**The band gap of crystals of space group P-4m2: a screening study**

This search looks among 10 crystals of space group P-4m2 for a band gap of 0.388 eV within 0.070 eV. Candidates are taken one by one, and each is calculated with PBEsol in PySCF. The crystal structures used here had been relaxed beforehand with PBE. For all candidates, the mean atomic mass is known in advance:

| candidate | mean atomic mass (u) |
|---|---|
| ScNbO4 | 34 |
| AlBN2 | 16 |
| LaNbO4 | 49 |
| YNbO4 | 41 |
| AlInBi2 | 140 |
| GeSn2C | 81 |
| ZrNbO4 | 41 |
| Li2VTe2 | 64 |
| Li2TaTe2 | 90 |
| GaAlAs2 | 62 |

For crystals of space group P-4m2, earlier results suggest that the band gap is mostly smaller where the mean atomic mass is higher. We use this as a guide.

First, GeSn2C is calculated, with a result of 0.000 eV.

The result lies below the target, so we pick Li2VTe2, whose mean atomic mass of 64 u is lower. Its result is 0.000 eV.

The value is too low. LaNbO4, whose mean atomic mass is lower at 49 u, comes next and gives 1.291 eV.

A linear estimate from the last two results places the target near a mean atomic mass of 59 u. The nearest remaining candidate is GaAlAs2 (62 u), which yields 0.717 eV.

The outcome of this search is negative. Based on the results in hand and on the rule that steered the choice of candidates, we expected the right crystal to have a mean atomic mass somewhere between 62 u and 64 u. The remaining candidates all lie outside that range, so no further run was set up. Of the crystals computed, GaAlAs2 gave the nearest value, 0.717 eV.